Tuning the lattice parameter c of ZrTiPb2O6 (P4/mmm) by pressure

I need the pressure at which ZrTiPb2O6 (P4/mmm) has a lattice parameter c of 8.11 Å, with a tolerance of 0.01 Å. To find it I ran LAK calculations in VASP 6.6.1 at several settings. The settings open to me are 0, 2.5, 5 and 7.5 GPa. Nothing in between can be run.

The first run, at 7.5 GPa, gives 8.04 Å. It is known that pressure usually shortens the lattice parameters. The value I have is too low, so I stepped to 5 GPa on the appropriate side and obtained 8.07 Å. From the last two runs, a linear estimate points to about 1.7 GPa, so I chose 2.5 GPa as the nearest available setting. It gives 8.11 Å. That meets the target within tolerance. I ended the search after three runs.